## The work function across films that contain rhodium and the search for a target value

Among 12 films that contain rhodium, we look for a work function of 4.432 eV, within 0.030 eV, and run PBE in the unnamed plane-wave code on one candidate at a time.

The following table collects the mean nearest-neighbour distance of the candidates, taken from earlier calculations.

| candidate | crystal structure | film | mean nearest-neighbour distance (Å) |
|---|---|---|---|
| Pd5Rh(10-10) | – | 14 Å, Rh at the surface | 2.7024 |
| Cu2Rh3Ir(100) | – | 13 Å, Cu at the surface | 2.6468 |
| CuPdRh(0001) | – | 14 Å, Cu at the surface | 2.6489 |
| Al5Cu3Rh2(010) | Cm | 6.1 Å | 2.4831 |
| CoRh(11-20) | WC type | 8.0 Å | 2.4849 |
| Na2LiRh3O6(010) | C2/m | 4.7 Å | 2.0776 |
| Rh2O3(0001) | R-3c | 4.7 Å | 1.9509 |
| AlRh(110) | CsCl type | 12.7 Å | 2.5527 |
| Co4NiRh2(100) | Imm2 | 6.5 Å | 2.4352 |
| Pt2Rh3Ir(100) | – | 13 Å, Pt at the surface | 2.6803 |
| Co4Ni2Rh(11-20) | R3m | 3.8 Å | 2.3515 |
| Pd2Rh(0001) | CdI2 type | 13.5 Å | 2.7303 |

Among films that contain rhodium, a larger mean nearest-neighbour distance mostly goes with a larger work function, according to earlier results. The search uses this to pick the next candidate. The search starts with Cu2Rh3Ir(100) and yields 4.796 eV. Too high. The next candidate, Al5Cu3Rh2(010), has a smaller mean nearest-neighbour distance (2.4831 Å) and yields 4.535 eV. From a linear estimate, the target lies at a mean nearest-neighbour distance of about 2.4185 Å. Among the candidates left, Co4NiRh2(100) is closest with 2.4352 Å, giving 4.479 eV. A linear estimate from the last two results suggests a mean nearest-neighbour distance of about 2.3950 Å. Among those left, Co4Ni2Rh(11-20) is closest with 2.3515 Å. Its result is 4.418 eV. With this result the search finds its crystal and stops after four runs.